Runs with PET-MAD-S 1.6 in UPET 0.3.1 are to find the pressure at which the mean nearest-neighbour distance of CaC2 (I4/mmm) is 1.6654 Å, within 0.0020 Å. Choice of setting is restricted to 0, 5, 10 and 15 GPa.

Run 1, at 5 GPa, gives 1.6779 Å. The value is too high. Since pressure usually brings the atoms closer together, the next setting is 10 GPa, which gives 1.6643 Å. The target of 1.6654 Å is met within tolerance, so the search stops here.